**Determination of the pressure that yields a prescribed mean nearest-neighbour distance in YS (rock salt)**

Calculations with PBEsol in VASP are used to find the pressure for which YS (rock salt) attains a mean nearest-neighbour distance of 2.720 Å, to within 0.001 Å. The settings considered here are restricted to 0, 0.5, 1 and 1.5 GPa.

An initial run is made at 0 GPa and results in 2.729 Å. It is known that pressure usually brings the atoms closer together. With the current value too high, the calculation was therefore repeated at 0.5 GPa, which yielded 2.725 Å. From a straight line through the two most recent results, the target is expected at about 1.12 GPa. The run is made at 1 GPa, the nearest available setting, and gives 2.720 Å. With this value, the target of 2.720 Å is met within the tolerance, so the search was ended after three runs.